Which of 9 crystals that contain lead had a maximum zone-centre phonon frequency without LO shift of 350 cm⁻¹, within 20 cm⁻¹? We calculated one candidate after another with MACE-MPA-0 in MACE 0.3.16.

Each candidate's mean nearest-neighbour distance, taken from earlier calculations, is given in the table.

```
candidate           structure  mean nearest-neighbour distance (Å)
Ti2SnPb3O9                 Pm                               2.0261
ScTaPb2O6                Amm2                               2.0642
Ge6SnPb                    Pm                               2.5320
RuPbO3       cubic perovskite                               2.1679
CdPb3Te4                 R-3m                               3.2055
Sn4Pb2Se3S3              P2/m                               2.9899
HfNbSnPbO6              F-43m                               2.2218
Mg2PbS3                 P-3m1                               2.6981
Zr2TiPb3O9               Amm2                               2.0806
```

In earlier results for crystals that contain lead, the maximum zone-centre phonon frequency without LO shift was mostly lower when the mean nearest-neighbour distance was larger. The candidates were chosen with this in mind.

We started with Zr2TiPb3O9, which gave 771 cm⁻¹. Since the result was too high, we chose Sn4Pb2Se3S3, with a larger mean nearest-neighbour distance of 2.9899 Å. It gave 203 cm⁻¹. A straight line through the last two results put the target at a mean nearest-neighbour distance of about 2.7546 Å. Of those left, Mg2PbS3 came nearest, at 2.6981 Å, and gave 347 cm⁻¹. This was the crystal the search had been looking for, found after three runs.